Tuning the strain normal to the plane of SiGe5N8 (Pm) by biaxial strain in the (100) plane

To find the biaxial strain in the (100) plane at which SiGe5N8 (Pm) has a strain normal to the plane of -0.7 % within 0.2 %, runs at several settings are calculated with PBEsol in the unnamed plane-wave code. Calculations are available only at -2, -1, +1 and +2 %.

At -2 %, the first calculation gives 1.7 %. The value found up to this point is too high. A crystal that is stretched in a plane usually gets thinner across it, so the search moves to -1 %, where the result is 0.8 %. A linear estimate from the two latest runs gives about +0.7 %. Running at +1 %, the closest available setting, yields -0.8 %. This meets the target of -0.7 % within the tolerance, which ends the search.

The runs are listed here in the order in which they were made.

| strain (%) | normal strain (%) |
|---|---|
| -2 | 1.7 |
| -1 | 0.8 |
| 1 | -0.8 |